Question: for which pressure is the volume per atom of HfAl (Cmcm) equal to 18.67 Å³, within 0.10 Å³? I settle it with calculations at the r2SCAN level in VASP. The settings available to me are 0, 5, 10, 15 and 20 GPa, and nothing in between.

I start at 5 GPa, which gives 18.02 Å³. 0 GPa is the next setting I try, because the value is too low and pressure lowers the volume per atom. It yields 18.71 Å³. With this I have met the target of 18.67 Å³ after two runs.